The question is which of 12 crystals of four elements has a maximum zone-centre phonon frequency without LO shift of 1117 cm⁻¹, within 30 cm⁻¹. I answer it by calculating the candidates one after another with MACE-MPA-0+D3(BJ) in MACE 0.3.16.

The table below gives the mean nearest-neighbour distance of each candidate, as known from earlier calculations.

| candidate | structure | mean nearest-neighbour distance (Å) |
|---|---|---|
| Y2GaInN4 | R3m | 2.3060 |
| In5SbAs2P2 | R3m | 2.6102 |
| HfZn2GeO6 | R3 | 1.9626 |
| Bi2Sb2Te5S | Pm | 2.9440 |
| BaHfSb2O8 | P-3m1 | 1.9769 |
| Zr2TiSe3S3 | P3m1 | 2.5548 |
| Al2GaBN4 | Amm2 | 1.6698 |
| CsZr2BiO6 | P4/mmm | 2.2492 |
| GaInCu2O4 | P2/m | 1.9081 |
| SiGe2SnO8 | P3m1 | 1.6964 |
| LiIn2AuSe4 | I-4 | 2.5270 |
| AlGaCu2O4 | P-3m1 | 1.8866 |

To choose the next candidate, I relied on earlier results for crystals of four elements: in these, a larger mean nearest-neighbour distance mostly comes with a lower maximum zone-centre phonon frequency without LO shift.

Starting with In5SbAs2P2, I get 318 cm⁻¹ for the maximum zone-centre phonon frequency without LO shift. Since the result is too low, I moved to Al2GaBN4, whose mean nearest-neighbour distance is smaller at 1.6698 Å. The result is 1118 cm⁻¹. This crystal meets the target of 1117 cm⁻¹, and I stopped the search here.